The question now is at which strain along [001] under uniaxial stress the mean nearest-neighbour distance of BaSrHfTiO6 (Pmmm) reaches 2.162 Å, to within 0.001 Å. I answer it with MACE-MPA-0+D3(BJ) calculations in MACE. My calculations are limited to the following settings: -3, -2, -1 and 0 %.

Starting at 0 %, I find 2.169 Å. The current result is too high. I use the fact that stretching a crystal usually moves its atoms apart, so -1 % is the natural next step. It gives 2.162 Å. That is within the tolerance, so I stop here.